This search looked among 11 films that contain oxygen for one with a surface energy of 1.6 J/m², within 0.1 J/m². Candidates were calculated one after another using SevenNet-l3i5 in SevenNet.

Before the search, the mean nearest-neighbour distance of each candidate was already known from earlier calculations:

```
candidate       crystal structure    film  mean nearest-neighbour distance (Å)
CdO(001)                rock salt  11.9 Å                               2.3735
GeSnO4(010)                  Cmmm  13.3 Å                               1.9571
Ba2Sr2P2O(100)             I4/mmm   7.2 Å                               2.8240
LaCuSO(100)                P4/nmm   3.9 Å                               2.2929
Cd2SnO4(010)                 Pbam   5.0 Å                               2.1107
BaAu2PbO4(010)               C2/m   9.5 Å                               2.1146
Sr2MgWO6(100)                I4/m   5.6 Å                               1.9802
LiCoO2(11-20)                R-3m   4.2 Å                               1.8606
SiGeN2O(100)                 P2_1   4.8 Å                               1.6641
TiO2(001)                I4_1/amd   7.2 Å                               1.9528
MnZnTeO(11-20)               P3m1   7.8 Å                               2.1311
```

In earlier results for films that contain oxygen, those with a larger mean nearest-neighbour distance mostly had a lower surface energy, and this trend guided the search. The first calculation, for Cd2SnO4(010), gave a surface energy of 0.8 J/m². This was too low, so a crystal with a smaller mean nearest-neighbour distance came next: SiGeN2O(100), with a mean nearest-neighbour distance of 1.6641 Å. It gave 1.6 J/m². The value was within the tolerance, so this crystal was taken as the result of the search.